This section asks which thickness of a film with (110) faces gives CdTe (zinc blende) a band gap of 1.28 eV, within 0.02 eV, and answers it with PBEsol calculations in VASP. Calculations can be done at 6.9, 9.2, 11.5 and 13.8 Å and at no other setting.

The search begins at 13.8 Å, with a result of 1.20 eV. A value that is too low at the outermost setting leaves a single direction open. The search therefore continues with 11.5 Å and obtains 1.29 eV. With this value the target of 1.28 eV is met, and no further run is needed.